Searching crystals that contain gallium for a wanted band gap

Calculations with AM05 in VASP, one candidate at a time, should find which of 12 crystals that contain gallium has a band gap of 0.67 eV within 0.04 eV. We know the mean nearest-neighbour distance of each candidate from earlier calculations, and the table shows these values.

| candidate | mean nearest-neighbour distance (Å) |
|---|---|
| AlGa2InO6 (R3) | 1.937 |
| GaAgTe2 (I-42d) | 2.671 |
| GaTlSeS (R3m) | 2.686 |
| GaB2PN2 (I-4m2) | 1.771 |
| GaSb3N4 (P-43m) | 2.105 |
| AlGaInSb3 (P3m1) | 2.690 |
| AgGaS2 (I-42d) | 2.346 |
| Ga3InSb2AsP (Cm) | 2.488 |
| GaInHgTe4 (I-4) | 2.700 |
| ScAl2GaN4 (P4/mmm) | 2.039 |
| Ga3In2P5 (R3m) | 2.401 |
| GaInAs2 (P-4m2) | 2.518 |

Earlier results for crystals that contain gallium show that those with a larger mean nearest-neighbour distance mostly have a smaller band gap, and this guides the choice of the next candidate.

The first candidate, AlGa2InO6, gives 2.68 eV.

The result lies above the target. We therefore turn to GaInHgTe4, whose mean nearest-neighbour distance of 2.700 Å is larger, and obtain 0.47 eV.

Joining the last two results by a straight line, we expect the target at a mean nearest-neighbour distance of about 2.631 Å. GaAgTe2, at 2.671 Å, lies nearest and gives 0.29 eV.

GaAgTe2 does not follow the rule of thumb: its result lies further from the target, so more than the mean nearest-neighbour distance matters. Since the value is too low, we choose GaInAs2, with a smaller mean nearest-neighbour distance of 2.518 Å. The calculation gives 0.00 eV.

Against the rule of thumb, GaInAs2 takes us further from the target. The mean nearest-neighbour distance does not decide the outcome alone. A smaller mean nearest-neighbour distance should raise the value, so we try GaSb3N4 (2.105 Å) and find 0.00 eV.

The result lies below the target. We therefore turn to ScAl2GaN4, whose mean nearest-neighbour distance of 2.039 Å is smaller, and obtain 0.67 eV.

That matches the target of 0.67 eV, and the search stops after six runs.